Strain along [010] under uniaxial stress required for a target volume per atom in NaNO2 (Imm2)

This search determines the strain along [010] under uniaxial stress that gives NaNO2 (Imm2) a volume per atom of 13.30 Å³ within 0.01 Å³. Each run is a PBEsol calculation in VASP. Results can be obtained for -0.8, 0, +0.8 and +1.6 %, and for no setting in between or beyond.

The search begins at 0 %, which gives 13.26 Å³. So far the result is too low. It is known that stretching a crystal usually gives it more volume. This points to +1.6 % as the next setting, and it gives 13.33 Å³.

Fitting a straight line to the last two results puts the target near +0.91 %. The run is made at +0.8 %, the nearest available setting, giving 13.30 Å³. The result lies close enough to the target of 13.30 Å³, so no further run is needed.